# The effective hole mass of crystals of space group Pm compared with a target value

Using PBEsol in GPAW 26.7.0, we calculate the effective hole mass of 12 crystals of space group Pm one by one until one reaches 0.855 mₑ, within 0.060 mₑ.

Previous calculations provide the minimum direct gap of each candidate. They are listed in the table below.

| candidate | minimum direct gap (eV) |
|---|---|
| In4SeS3 | 1.3 |
| ScInN2 | 1.6 |
| Cd6Te3Se2S | 0.4 |
| In6AsP5 | 0.4 |
| Mg2Sn2SeS3 | 0.6 |
| Al8As5P3 | 1.2 |
| Al4Ga4SbAs7 | 0.4 |
| ZrHfGeSnO8 | 2.0 |
| Hf5GeN8 | 1.4 |
| La2Lu2N3F3 | 2.0 |
| Al4SeS3 | 1.8 |
| CsGeI2F | 0.9 |

Within crystals of space group Pm, the effective hole mass has mostly been larger where the minimum direct gap is larger, according to earlier results. This rule, limited to crystals of space group Pm, steers the choice of candidates.

1. For Mg2Sn2SeS3, the first candidate, the calculated effective hole mass is 0.304 mₑ.
2. The value is too low. A larger minimum direct gap should help, so Al8As5P3 (1.2 eV) is next. Its result is 0.284 mₑ.
3. With Al8As5P3 the value moved away from the target. The minimum direct gap is a useful guide but not a complete one, so we continue. Since the result lies below the target, we turn to a crystal with a larger minimum direct gap. This is Al4SeS3, at 1.8 eV, and it gives 0.850 mₑ.

This is close enough to 0.855 mₑ, so this crystal is the answer to the search.